# Finding a crystal with a given band gap among crystals that contain tin

The question is which of 8 crystals that contain tin has a band gap of 0.47 eV, within 0.05 eV. It is answered by calculating the band gap of the candidates one by one, with r2SCAN in the unnamed plane-wave code. For each candidate, the shortest interatomic distance has been calculated before. The values are as follows.

\begin{tabular}{lr}
\hline
candidate & shortest distance (Å) \\
\hline
CoSn (P6/mmm) & 2.583 \\
Cu2ZnSnSe4 (I-4) & 2.411 \\
SnTe (rock salt) & 3.185 \\
SnSe2 (rutile) & 2.661 \\
ZnSnP2 (chalcopyrite) & 2.380 \\
Mg2Sn (Fm-3m) & 2.928 \\
Cu2ZnSnS4 (I-4) & 2.299 \\
SnO2 (rutile) & 2.059 \\
\hline
\end{tabular}

Among crystals that contain tin, a larger shortest interatomic distance has mostly been found together with a smaller band gap in earlier results. The search is guided by this rule.

1. First, SnO2 is calculated, and a value of 1.77 eV is found.
2. The value is too high. The next candidate is therefore SnSe2, whose shortest interatomic distance of 2.661 Å is larger, and 0.00 eV is found for it.
3. The next candidate is chosen with a straight line through the last two results, which meets the target at a shortest interatomic distance of about 2.501 Å. This is closest to CoSn (2.583 Å), which gives 0.00 eV.
4. The result lies below the target. For this reason Cu2ZnSnS4 is taken next, as its shortest interatomic distance is smaller (2.299 Å). A value of 0.47 eV is obtained.

The target, 0.47 eV, is met within the tolerance, so the search ends with this crystal after four runs.